### Screening of crystals that contain gallium for a target minimum direct gap

From 11 crystals that contain gallium, a crystal with a minimum direct gap of 1.5 eV, within 0.1 eV, was sought. Each candidate was calculated individually with r2SCAN+D3(BJ)-ATM in the unnamed plane-wave code. For each candidate, the formation energy was already available from earlier calculations and is listed here.

```
candidate	structure	formation energy (eV/atom)
Ga2O3	R-3c	-2.105
GaCuSe2	I-42d	-0.565
GaInAg2O4	C2/m	-1.320
Ga2SiGeO7	Cm	-2.240
GaInF6	R-3	-2.871
GaInAu2O4	C2/m	-1.241
NaMgGaO3	C2/c	-2.122
GaS	R-3m	-0.827
AlGaCu2O4	P-3m1	-1.904
AlGa2As2P	P3m1	-0.519
GaAgSe2	I-42d	-0.528
```

For crystals that contain gallium, previous results indicated that a higher formation energy was mostly accompanied by a smaller minimum direct gap. This trend was used to choose the next candidate. Starting with GaS, we obtained 2.1 eV. The next candidate, AlGa2As2P, was chosen for its higher formation energy of -0.519 eV/atom, because the previous value was too high. It gave 1.5 eV. With this result, the crystal that was looked for had been found.